Adjusting the density of LaCdCuAu (F-43m) by varying the pressure

To determine the pressure at which LaCdCuAu (F-43m) attains a density of 10.09 g/cm³, within 0.04 g/cm³, a series of PBEsol calculations was carried out in VASP 6.6.1. Only the settings 0, 2, 4, 6 and 8 GPa can be examined, as the runs are restricted to these values.

Starting at 2 GPa, the calculation gives 10.35 g/cm³. It is known that pressure raises the density. As the result so far was too high, the search continued with 0 GPa, yielding 10.11 g/cm³. This is close enough to the target of 10.09 g/cm³, and the search ended after two runs.